### Searching among crystals of space group P3m1 that contain nitrogen for a crystal with a chosen formation energy

This workflow searches 10 crystals of space group P3m1 that contain nitrogen for one whose formation energy equals −1.15 eV/atom to within 0.04 eV/atom, calculating candidates one after another with PBEsol in the unnamed code. Earlier calculations already provide the volume per atom for every candidate, and these values are collected in the following table.

| candidate | volume per atom (Å³) |
|---|---|
| Al3AsPN | 17.5 |
| AlWN2 | 11.0 |
| MgGePN | 16.7 |
| TiNb4CN4 | 10.6 |
| Al2Ga3InN6 | 11.7 |
| Zr2TiMoN4 | 10.9 |
| B3SbAsN | 12.5 |
| AlGaInN3 | 12.4 |
| V3RuCN3 | 8.8 |
| Al2Ga4In6As9N3 | 22.2 |

Since, among crystals of space group P3m1 that contain nitrogen, the formation energy has mostly been higher where the volume per atom is larger, the workflow takes this into account when choosing the next candidate.

1. For MgGePN, the first crystal calculated, the formation energy is −0.42 eV/atom.
2. With the last result too high, TiNb4CN4 is chosen next for its smaller volume per atom of 10.6 Å³. Its calculation gives −1.17 eV/atom.

This crystal satisfies the target within the tolerance, which ends the search after two runs.